### Screening of crystals of space group Pmm2 that contain iridium by net spin moment per atom

Task: among 9 crystals of space group Pmm2 that contain iridium, find one with a net spin moment per atom of 1.443 μB ± 0.040 μB. Candidates are calculated one by one with r2SCAN in VASP 6.6.1. The crystal structures had been relaxed beforehand with PBEsol.

Earlier calculations give the density of states near the Fermi level of all candidates. They are collected in the following table.

```
candidate,DOS within 0.2 eV of the Fermi level (states/eV per atom)
Al5Ag2IrRu,0.529
Al5Cu2IrRu,0.479
Al4Co2NiIr,0.264
Al5Ni2IrRu,0.514
Ag3Ir,0.440
Ni3Ir,1.352
Co3Ir,0.844
Fe2CoPt2Ir3,0.742
Co2AgIr,0.653
```

The selection was guided by earlier results for crystals of space group Pmm2 that contain iridium, according to which those with a higher density of states near the Fermi level mostly have a larger net spin moment per atom. The first candidate is Co2AgIr. Its net spin moment per atom comes out as 1.193 μB. Below target, hence a candidate with a higher density of states near the Fermi level: Co3Ir (density of states near the Fermi level 0.844 states/eV per atom) gives 1.452 μB. This matches the target within the tolerance, and the search ends with this crystal.